## Search over strain along [010] under uniaxial stress for a target volume per atom in ZrSe3 (P2_1/m)

Using PBE+D3(BJ) in GPAW 26.7.0, the strain along [010] under uniaxial stress is varied until the volume per atom of ZrSe3 (P2_1/m) lies within 0.020 Å³ of 23.252 Å³. Runs are possible at -1, 0, +1 and +2 % only, so the answer has to be one of these settings.

At 0 %, the first run yields 22.994 Å³. The value so far is too low. Since stretching a crystal usually gives it more volume, the next setting is +1 %, which gives 23.130 Å³. A straight line through the last two runs reaches the target at about +1.9 %. The nearest available setting is +2 %, which gives 23.248 Å³. This meets the target of 23.252 Å³: at +2 %, the value is 23.248 Å³, after three runs.